The aim is to find, among 14 crystals of space group P-62m, a crystal whose maximum instantaneous d-shell moment equals 1.745 μB to within 0.030 μB. Candidates are evaluated successively by PBEsol+DMFT calculations with w2dynamics. Prior to these calculations, all structures had been relaxed using r2SCAN. The DMFT results are for the paramagnetic state at 600 K. Previously calculated values of the maximum lasting d-shell moment are available for all candidates and are reported in the table that follows.

| candidate | max. lasting moment of a d shell (μB) |
|---|---|
| VO | 1.43 |
| Hf5TiTe6 | 0.10 |
| Ta5NbN6 | 0.08 |
| ScRuGe | 0.09 |
| TiIrSi | 0.14 |
| Zr6NiGe2 | 0.05 |
| ZrTiGe | 0.15 |
| Sc3Al3Ga2Ru | 0.05 |
| ScPdSi | 0.02 |
| Zr6In2Ni | 0.04 |
| Ta6NiGe2 | 0.04 |
| TiCoGe | 0.29 |
| TiCoSi | 0.18 |
| ZrTiSi | 0.13 |

Within crystals of space group P-62m, a larger maximum lasting d-shell moment has mostly been found together with a larger maximum instantaneous d-shell moment in previous results, and this observation informs which candidate is examined next.

The first candidate is Ta5NbN6, with a calculated maximum instantaneous d-shell moment of 1.569 μB.

The value lies below the target. The next candidate, TiCoGe, has a larger maximum lasting d-shell moment of 0.29 μB and gives 1.614 μB.

With the result too low, VO is selected for its larger maximum lasting d-shell moment (1.43 μB). Its calculated value is 2.224 μB.

Based on the results obtained so far and the rule guiding the search, the desired crystal would be expected to have a maximum lasting d-shell moment between 0.29 μB and 1.43 μB. None of the remaining candidates falls within this interval, so the search concludes without a match after three runs. The closest result was that of TiCoGe, at 1.614 μB.